Calculations with PET-OMat-S in UPET are used to find the strain along [010] under uniaxial stress at which MnP (Pnma) has a volume per atom of 12.173 Å³, within 0.010 Å³. Calculations can be carried out at -1.5, 0, +1.5 and +3 % and at no other settings.

A value of 12.084 Å³ results from the initial run at 0 %. Because stretching a crystal usually gives it more volume, and the value so far is too low, the search was moved to +3 %. A value of 12.258 Å³ was found.

A straight line through the last two runs reaches the target at about +1.5 %. The nearest available setting, +1.5 %, gives 12.179 Å³. This lies within the tolerance of the target, and the search is stopped here.